Reaching a chosen mean nearest-neighbour distance in MgZnSe2 (R3m) by adjusting strain along [0001] under uniaxial stress

The question here concerns MgZnSe2 (R3m): what strain along [0001] under uniaxial stress brings its mean nearest-neighbour distance to 2.5076 Å, give or take 0.0010 Å? Calculations with PBE, carried out in SIESTA 5.4.2, provide the answer. For this question we are restricted to runs at -1.5, 0, +1.5 and +3 %.

We begin at 0 %, where the calculation yields 2.5153 Å. The result up to this point is too high. It is known that stretching a crystal usually moves its atoms apart, so the setting has to be shifted accordingly, and with -1.5 % the calculation gives 2.5077 Å. With this result inside the tolerance, the search stops, having taken two runs in total.